For Sr2VO4 (I4/mmm), the biaxial strain in the (001) plane is varied until the density of states near the Fermi level reaches 0.246 states/eV per atom, within 0.007 states/eV per atom. Each value comes from r2SCAN in VASP. Runs are only possible at the settings -1.5, -0.75, 0, +0.75 and +1.5 %.

At 0 %, the calculation gives 0.282 states/eV per atom. The value is too high. With a single point the direction is unclear, so we try +1.5 %, which gives 0.367 states/eV per atom. The last two runs, joined by a straight line, point to about -0.64 %. The closest setting we can use is -0.75 %, giving 0.246 states/eV per atom. That is close enough to the target of 0.246 states/eV per atom, and no further runs are needed.